The task is to find the biaxial strain in the (0001) plane at which AlInSbP (R3m) has a mean nearest-neighbour distance of 2.4721 Å, within 0.0020 Å, using LDA calculations in CP2K. The search is confined to -2, -1, 0, +1 and +2 %, as these are the only settings at which runs can be made.

The first run, at 0 %, gives 2.4646 Å. The result so far is too low, and physics points the way: stretching a crystal usually moves its atoms apart. Moving accordingly to +2 % gives 2.4819 Å. Going by a straight line through the last two runs, the target should be near +0.9 %. The nearest setting, +1 %, produces 2.4732 Å. With that, the target of 2.4721 Å is met within the tolerance after three runs.